**Minimum direct gap of crystals that contain nitrogen and selection of a candidate**

This search concerns 9 crystals that contain nitrogen, of which one with a minimum direct gap within 0.080 eV of 0.976 eV is to be found. Each candidate is evaluated separately in GPAW with PBE.

For each candidate, the formation energy has been obtained in earlier calculations. These values are listed here.

| candidate | formation energy (eV/atom) |
|---|---|
| YAl2N3 (Cm) | −1.2479 |
| Al3PN2 (Cmc2_1) | −0.9778 |
| InAlN2 (Pna2_1) | −0.6037 |
| B5P3N2 (Imm2) | −0.3365 |
| BeSiN2 (P3m1) | −0.9897 |
| Al5P4N (Imm2) | −0.6468 |
| ScAlIn2N4 (P4mm) | −0.4768 |
| Zr3Sn3N8 (R3) | −0.4953 |
| Sr2NF (R-3m) | −1.8288 |

Earlier results for crystals that contain nitrogen show that those with a higher formation energy mostly have a smaller minimum direct gap. This is used to guide the choice of candidates.

A first calculation for InAlN2 gave a minimum direct gap of 1.520 eV. To bring the value down, the search moved to a higher formation energy: B5P3N2, with −0.3365 eV/atom, gave 0.737 eV. A linear estimate from the last two points places the target near a formation energy of −0.4181 eV/atom. The closest remaining candidate is ScAlIn2N4, at −0.4768 eV/atom, which yielded 0.788 eV. Being below the target, the result points to a lower formation energy. For Zr3Sn3N8 (formation energy −0.4953 eV/atom), the calculation gave 1.103 eV. After four runs, the search was concluded. According to the guiding rule and the values computed so far, a suitable crystal would be expected to have a formation energy in the range from −0.4953 eV/atom to −0.4768 eV/atom. None of the remaining candidates lies in this range. Of the crystals examined, Zr3Sn3N8 came closest, with 1.103 eV.